# Matching a required Drude plasma energy within a set of crystals that contain hafnium

Calculations with r2SCAN in the unnamed plane-wave code were run on one candidate at a time to find which of 10 crystals that contain hafnium had a Drude plasma energy of 3.88 eV, within 0.20 eV.

Earlier calculations had already given volume per atom for every candidate. These values are listed below.

| candidate | volume per atom (Å³) |
|---|---|
| HfNiSi4 (R-3m) | 15.378 |
| Hf2Au (I4/mmm) | 20.297 |
| HfSi2 (Fddd) | 15.969 |
| HfNbB2 (R-3m) | 13.059 |
| ZrHf2C3 (I4/mmm) | 12.685 |
| ZrHf2TiN2 (Amm2) | 14.787 |
| HfNb2CN2 (P-3m1) | 11.275 |
| HfN (rock salt) | 11.585 |
| ZrHf2CN2 (P-3m1) | 12.057 |
| Hf2Al3Ir (R-3m) | 16.596 |

Candidates were picked using a trend seen in earlier results for crystals that contain hafnium, where those with a larger volume per atom mostly showed a lower Drude plasma energy.

The search began with HfNbB2, whose Drude plasma energy came out as 6.22 eV.

The result was above the target, so the next candidate had a larger volume per atom. This was Hf2Al3Ir (16.596 Å³), which gave 4.11 eV.

To bring the value down toward the target, Hf2Au was taken next for its larger volume per atom of 20.297 Å³. The result was 3.80 eV.

The tolerance was met with this crystal, and the search ended.